**Which of the crystals of three elements has the wanted band gap?**

Among 11 crystals of three elements, the one with a band gap of 1.5 eV is to be found, to within 0.2 eV. The candidates are calculated one at a time in the unnamed plane-wave code with HSE06. A different method, PBE, had been used to relax the crystal structures before these calculations were made.

Before the search is started, the mean atomic mass is known for every candidate, as shown below.

| candidate | mean atomic mass (u) |
|---|---|
| VWSe4 (Cmmm) | 91.78 |
| V2Mn2O7 (C2/m) | 29.43 |
| Li6MgO4 (P6_3mc) | 11.81 |
| YCuO2 (R-3m) | 46.11 |
| PbZrO3 (cubic perovskite) | 69.28 |
| LaNbO4 (I4_1/a) | 49.30 |
| Zn2TeSe (P3m1) | 84.33 |
| YAlO3 (cubic perovskite) | 32.78 |
| GdScO3 (Pnma) | 50.04 |
| BaBe3O4 (P-62c) | 28.55 |
| Sc4Ti3O12 (R-3) | 27.13 |

Earlier results for crystals of three elements show that those with a higher mean atomic mass mostly have a smaller band gap. This is used to guide the choice of the next candidate.

1. A value of 6.1 eV is obtained for GdScO3, the first candidate.
2. A higher mean atomic mass should bring the value down, so VWSe4 is chosen, with 91.78 u. Its result is 0.0 eV.
3. By a linear estimate through the last two points, a mean atomic mass of about 81.52 u would be needed. Of the candidates not yet calculated, Zn2TeSe comes nearest, at 84.33 u, and its result is 1.4 eV.

Since the result is close enough to the target, 1.5 eV, this crystal is taken as the answer.